**Searching crystals that contain sulfur for a target volume per atom**

This search covers 13 crystals that contain sulfur. The goal is a volume per atom of 27.8 Å³ within 0.4 Å³, and we calculate candidates one at a time using SevenNet-0+D3(BJ) in SevenNet.

We already have the mean atomic mass for all candidates, as listed below.

```
candidate   structure  mean atomic mass (u)
In2SeS          P-3m1                    85
Zn3BeS4           R3m                    42
ZnIn2Se2S2       Cmm2                    74
Al2SeS          P-6m2                    41
BaCaS2           R-3m                    60
Bi4S4ICl3          Pm                   100
CaWS4          I4_1/a                    59
GaIn3Se2S2         Pm                    80
WMoS4           P-3m1                    68
ZrHfS4         I4_1/a                    66
KLiTaNbS6          R3                    51
Sn2Se3S          C2/m                    84
MgZn2S3          C222                    42
```

Past results for crystals that contain sulfur point the way: a higher mean atomic mass has mostly come with a larger volume per atom, and the choice follows from that. The search begins with ZnIn2Se2S2. Its volume per atom is 25.3 Å³. Below the target. In2SeS has a higher mean atomic mass, 85 u, and gives 28.0 Å³. That matches the target of 27.8 Å³, and the search ends after two runs.